**Finding a crystal with a given mean nearest-neighbour distance among crystals of space group Cm**

Which of 12 crystals of space group Cm has a mean nearest-neighbour distance of 1.936 Å, within 0.040 Å? We calculate the mean nearest-neighbour distance one candidate at a time with PET-OMat-S in UPET.

Known values of mean atomic mass for all candidates:

| candidate | mean atomic mass (u) |
|---|---|
| AlIn3Sb4 | 107 |
| Zn2CdSe2S | 72 |
| Al2GaAs2P | 51 |
| HfNb5C5 | 64 |
| Ga4In2As3P3 | 69 |
| Nb3Si3C5 | 38 |
| Zn7Hg2Te6S3 | 96 |
| MgZnPb2Te4 | 127 |
| TiSiC2 | 25 |
| HfTiSi3Ge | 64 |
| Ga6As5P | 69 |
| KBaAl2Au2 | 104 |

Guiding the search is a trend seen earlier in crystals of space group Cm, whose members with a higher mean atomic mass mostly show a larger mean nearest-neighbour distance.

For Zn7Hg2Te6S3, the first candidate, the result is 2.543 Å. The value lies above the target. Next is Nb3Si3C5, whose mean atomic mass of 38 u is lower, and it gives 1.940 Å. The search is therefore over: this crystal meets 1.936 Å.